At which share of O replaced by N does the ionisation energy of Tl2O (sheet) reach 4.751 eV, within 0.030 eV? Calculations with r2SCAN in VASP 6.6.1 answer this. Runs are possible only at 0, 6.25, 11.11 and 25 %.

At 6.25 %, the first run gives 4.798 eV. One point cannot show which way lowers the value, so a second run is made at 25 %: 4.478 eV. A straight line through the last two runs reaches the target at about 9.0 %. The nearest available setting, 11.11 %, gives 4.734 eV. The target of 4.751 eV is met within the tolerance, and the search is complete after three runs.